We want an effective hole mass of 0.584 mₑ for GaN (wurtzite), within 0.010 mₑ. The setting to change is the share of Ga replaced by Al. All runs are PBEsol+D3(BJ) calculations in GPAW 26.7.0. Only a fixed set of settings can be used. These are 0, 33.3, 66.7, 83.3 and 100 %.

The first run, at 33.3 %, gives 0.538 mₑ. We are below the target. To find the direction, we also run at 0 %. This gives 0.383 mₑ. This moved away from the target. The next run is at 66.7 %, on the other side. The result is 0.590 mₑ. This is close enough to 0.584 mₑ. The search ends after three runs. If we interpolate between the runs, we get 0.584 mₑ exactly at about 62.8 %.